Goal: a density of 3.51 g/cm³ for Al2InP3 (P3m1), within 0.01 g/cm³, by tuning the pressure. Calculations: PBE in VASP 6.6.1. My runs have to be done at one of 0, 2, 4, 6 and 8 GPa.

I started at 2 GPa and got 3.29 g/cm³. The current value is too low, and pressure raises the density. That points me to 4 GPa, which came out at 3.37 g/cm³. By a straight line through the last two results, the target lies at about 7.5 GPa. I ran the nearest setting, 8 GPa, and got 3.51 g/cm³. This is within tolerance, so the search ends after three runs.